Target: distance to the site's neighbours of 2.7649 Å for AuSn (NiAs type), within 0.0040 Å. Setting to vary: share of Sn replaced by Pd. Calculations with PBEsol in VASP. The available settings are 0, 6.25, 12.5 and 25 %. Nothing in between can be run.

First run at 0 %: 2.8603 Å. The value from the first run was too high. That run was already at an end of the available settings. So the search moves to the one side left. Next is 6.25 %, with 2.7852 Å. Step helped, but too small. Continued to 12.5 %. Value: 2.7732 Å. Right direction, not far enough. Next: 25 %. It gives 2.7644 Å. Target met. 25 % gives 2.7644 Å. Total: four runs. Interpolated: 2.7649 Å exactly at about 24.29 %.

Run list, oldest first:

| share replaced (%) | mean distance to neighbours (Å) |
|---|---|
| 0 | 2.8603 |
| 6.25 | 2.7852 |
| 12.5 | 2.7732 |
| 25 | 2.7644 |